We seek, among 9 crystals that contain scandium, a crystal with a density of states near the Fermi level of 0.804 states/eV per atom to within 0.040 states/eV per atom. Each candidate is calculated in turn with PW91, using VASP.

For each of the candidates, the volume per atom has been determined in previous calculations. The values are as follows.

```
candidate	volume per atom (Å³)
ScNb2 (P6_3/mmc)	19.4
ScNbFe2Mo2 (Imm2)	15.4
ScB2 (P6/mmm)	10.1
ScPt (CsCl type)	18.1
ScAgC2 (P4/nmm)	13.0
ScTe (NiAs type)	25.8
ScSe (NiAs type)	20.8
ScHgC2 (P4/nmm)	16.8
ScN (rock salt)	11.5
```

The candidates are chosen with a rule drawn from earlier results for crystals that contain scandium, in which those with a larger volume per atom have mostly shown a higher density of states near the Fermi level.

We begin with ScN, for which the calculation gives 0.021 states/eV per atom.

This is too low, so a crystal with a larger volume per atom comes next: ScSe, whose volume per atom is 20.8 Å³. It gives 0.689 states/eV per atom.

The value is below the target, and the next candidate is therefore ScTe, whose volume per atom of 25.8 Å³ is larger. Its result is 0.807 states/eV per atom.

The value lies within the tolerance, so this is the crystal the search was meant to find.